**Crystals of space group P3m1: a search on mean nearest-neighbour distance**

There are 11 crystals of space group P3m1 to choose from. We want one whose mean nearest-neighbour distance is 2.5054 Å, to within 0.0200 Å. The mean nearest-neighbour distance is calculated for each candidate in turn, with VASP at the PBEsol level. The table below gives the known mean atomic mass of each candidate.

| candidate | mean atomic mass (u) |
|---|---|
| Cd3HgTe3S | 119.1 |
| Si7Ge4PbC4 | 46.4 |
| Al3NiCuRu | 50.7 |
| LaAlAsP | 67.9 |
| Be2HgS3 | 52.5 |
| InCoNi | 77.5 |
| AlWPC | 63.5 |
| ZrHfSnSe6 | 95.8 |
| Mg5HgSe2S4 | 50.7 |
| MnCrSeS | 54.5 |
| Ti4MoAs4C | 59.9 |

Earlier results for crystals of space group P3m1 show a trend. Those with a higher mean atomic mass mostly have a larger mean nearest-neighbour distance. We use this to guide the choice.

Candidate 1 is Be2HgS3. It gives 2.1462 Å. Since the value is too low, we look for a higher mean atomic mass. ZrHfSnSe6 has 95.8 u. It gives 2.7288 Å. The last two results suggest, by a straight line, a mean atomic mass of about 79.2 u. Among those left, InCoNi is nearest with 77.5 u. It yields 2.4943 Å. This is the crystal the search was after. It took three runs to find it.